Among 12 crystals that contain molybdenum, one is sought whose effective hole mass equals 0.67 mₑ within 0.10 mₑ. Each candidate is calculated in turn with PBEsol in the unnamed plane-wave code.

Earlier calculations give the minimum direct gap of each candidate, as listed in the following table.

```
candidate         minimum direct gap (eV)
CsLiMoS4 (F-43m)                    1.733
LiMoBiO6 (Imma)                     1.589
Na2MoO4 (spinel)                    4.468
TaVMoO8 (Cm)                        1.526
Ta2MoO8 (Cmm2)                      1.622
W3MoSe12 (P4)                       0.437
W3MoS12 (P4)                        0.934
Ba3MoO6 (C2/m)                      2.444
Nb2MoO8 (Cmm2)                      1.743
Ba3SrMo4O16 (P1)                    3.951
ZnMoO4 (I4_1/a)                     1.794
CsInMoS4 (F-43m)                    1.165
```

For crystals that contain molybdenum, earlier results show a general trend: where the minimum direct gap is larger, the effective hole mass is mostly larger. This trend guides the choice.

The search begins with Ta2MoO8, and the calculation gives 2.40 mₑ. Because the last result is too high, the search moves to a crystal with a smaller minimum direct gap, namely W3MoSe12 (0.437 eV). The result is 0.60 mₑ. This crystal meets the target of 0.67 mₑ within the tolerance, and the search ends after two runs.